This search runs through 12 crystals of space group C2/m to find a minimum direct gap of 1.05 eV, allowing 0.10 eV. Calculations with LDA in CP2K 2026.2 are done for one crystal at a time.

The formation energy of each candidate is known from earlier calculations and is listed below.

| candidate | formation energy (eV/atom) |
|---|---|
| Bi4BrNO4 | -0.79 |
| CdSn2PbS4 | -0.53 |
| MgAs2O6 | -1.56 |
| Mg6ZnCdSe8 | -1.00 |
| ScGaO3 | -2.96 |
| Y6ScGaN8 | -1.90 |
| Sb2S3 | -0.29 |
| Y2ScInN4 | -1.65 |
| MgP2O6 | -2.41 |
| CdSn3O4 | -1.18 |
| Ga2O3 | -2.13 |
| MgSb2O6 | -1.61 |

Among crystals of space group C2/m, a higher formation energy has mostly gone with a smaller minimum direct gap in earlier results. The choice of candidates follows this.

Starting with Ga2O3, the result is 2.27 eV. The value lies above the target. Next comes MgSb2O6, which has a higher formation energy, namely -1.61 eV/atom, and gives 0.99 eV. This crystal is the one sought, and the search ends.